We search for the uniaxial strain along z that brings the energy above the undeformed crystal of SnO (P4/nmm) to 0.8 meV/atom, with a tolerance of 0.1 meV/atom. Each run uses PBE+D3(BJ) in the unnamed code. The calculations can be set up for the following settings and no others: -3, -2.4, -1.8, -1.2 and -0.6 %.

The search begins at -1.2 %, with a result of 0.3 meV/atom. The value so far is too low. Since the energy rises as the crystal is deformed further, the next run uses -2.4 %. It gives 1.4 meV/atom. The target is bracketed by -2.4 % and -1.2 %. A run at -1.8 % gives 0.8 meV/atom. This falls within the tolerance. The search is complete after three runs.